Target: band gap of GeBi2Te4 (single layer) equal to 1.138 eV, tolerance 0.010 eV. Variable: biaxial strain in its plane. Method: r2SCAN. Program: the unnamed code. Runs are available only at the following settings: 0, +1, +2 and +3 %.

Starting at 0 %, the result is 1.229 eV.

Run 1 was made at an extreme setting, and its result was too high. The search therefore continues on one side only, with +1 %. Result: 1.133 eV.

This meets the target within the tolerance, which concludes the search.

Interpolating between the calculated points, 1.138 eV corresponds to a setting of about +0.95 %.